### A search over the biaxial strain in the (0001) plane for a desired volume per atom in MgZnSeS (P3m1)

The aim is to determine the biaxial strain in the (0001) plane at which the volume per atom of MgZnSeS (P3m1) reaches 23.13 Å³ to within 0.02 Å³. The question is addressed through calculations with PET-OMat-S in UPET 0.3.1. Runs were possible at -1.5, -1, -0.5 and 0 % only, and the discussion below is confined to these settings.

At 0 %, the initial calculation yields a value of 23.44 Å³.

At −0.5 %, the calculation gives 23.29 Å³. This setting was selected because the preceding value was too high and because stretching a crystal usually gives it more volume.

The straight line defined by the last two results crosses the target at roughly −1.03 %. The run at −1 %, the nearest setting, gives 23.13 Å³.

This lies within the tolerance, and the search therefore ends after three runs.